**The shear strain between [1-100] and [0001] at which LaZnAgAs2 (P3m1) reaches a chosen minimum direct gap**

The task was to determine the shear strain between [1-100] and [0001] that brings the minimum direct gap of LaZnAgAs2 (P3m1) to 0.38 eV within 0.01 eV. I used PBEsol in GPAW for this. As it stands, we can compute results at 0, +1.8, +3.6 and +5.4 % and at no other settings.

The first run, at 0 %, gave 0.25 eV. +3.6 % was tried next, because the first run, made at the end of the range of settings, gave a value that was too low and left candidates on one side only. It gave 0.38 eV. As this is within the tolerance, no further runs were needed. The search took two runs in total.